Identification of a crystal with a given maximum zone-centre phonon frequency without LO shift among crystals of space group R3m that contain nitrogen

The question considered here is which of 8 crystals of space group R3m that contain nitrogen has a maximum zone-centre phonon frequency without LO shift of 467.14 cm⁻¹, within 20.00 cm⁻¹. The maximum zone-centre phonon frequency without LO shift is calculated for one candidate at a time with SevenNet-l3i5+D3(BJ) in SevenNet. The mean atomic mass is already known for each candidate and is listed below:

| candidate | mean atomic mass (u) |
|---|---|
| Ga3In2As4N | 75.3 |
| InBPN | 42.7 |
| Zr2BrN2Cl | 54.3 |
| Ga3In2N5 | 50.9 |
| YSc5In2N8 | 41.0 |
| ZnSiN2 | 30.4 |
| ZnGeN2 | 41.5 |
| YSc2In2N5 | 47.8 |

Earlier results for crystals of space group R3m that contain nitrogen show that those with a higher mean atomic mass mostly have a lower maximum zone-centre phonon frequency without LO shift. This guides the choice of candidates.

The search begins with ZnGeN2. Its maximum zone-centre phonon frequency without LO shift is calculated to be 769.67 cm⁻¹.

A higher mean atomic mass is called for, as the last value was too high. For Zr2BrN2Cl, with a mean atomic mass of 54.3 u, the calculation gives 642.23 cm⁻¹.

On a linear estimate from the two most recent results, the target corresponds to a mean atomic mass near 71.9 u. The closest remaining candidate is Ga3In2As4N, at 75.3 u. Its result is 457.07 cm⁻¹.

Since this result is within the tolerance, the crystal in question is the one looked for.